Tuning the effective hole mass of SiC (P6_3mc) through the biaxial strain in the (0001) plane

The aim of this part of the work was to locate the biaxial strain in the (0001) plane for which the effective hole mass of SiC (P6_3mc) equals 0.686 mₑ within a tolerance of 0.004 mₑ. The calculations were carried out with r2SCAN in Quantum ESPRESSO 7.5. All calculations were performed on structures that had previously been relaxed with PBE. Since runs are possible only at -3, -2, -1 and 0 %, the answer is restricted to these values.

The search started from 0 %, which gives a value of 0.568 mₑ. With the first run at the edge of the range giving too low a value, the search could continue in one direction only, and the run at -1 % then gave 0.671 mₑ. The direction of the last step was correct, but its size was insufficient. A run further along, at -2 %, gives 0.673 mₑ. The last step moved the value in the right direction but not far enough, so we continued to -3 %, which gives 0.684 mₑ. This is close enough to the target of 0.686 mₑ to fall within the tolerance, which ended the search.